# Screening crystals that contain zinc for a target maximum zone-centre phonon frequency without LO shift

Using PET-OMat-S+D3(BJ) in UPET 0.3.1, candidates from 11 crystals that contain zinc are calculated one after another to find a maximum zone-centre phonon frequency without LO shift of 517.2 cm⁻¹, within 10.0 cm⁻¹.

From earlier calculations, the bulk moduli of the candidates are as follows.

```
candidate	structure	bulk modulus (GPa)
Zn3CdO4	Pmm2	124
Zn2Hg3Te4Se	Cm	44
MgZn3Hg2Se6	P31m	54
Zn3CdO4	P-4m2	124
ZnPbTe2	P6_3mc	24
Zn4Te2SeS	P-42m	56
ZnCdTe2	P3m1	43
Cs2ZnPbBr6	I4/m	25
ZnSnSe2	R3m	28
MgZn2Cd3S6	P3m1	63
ZnO	wurtzite	136
```

In earlier results for crystals that contain zinc, the maximum zone-centre phonon frequency without LO shift is mostly higher where the bulk modulus is higher. This is used to choose the next candidate. The first candidate is ZnO, with a maximum zone-centre phonon frequency without LO shift of 530.0 cm⁻¹. With the result too high, Zn3CdO4 (Pmm2) is chosen for its lower bulk modulus of 124 GPa. It yields 520.0 cm⁻¹. Its value matches the target of 517.2 cm⁻¹ within the tolerance, so the search ends here.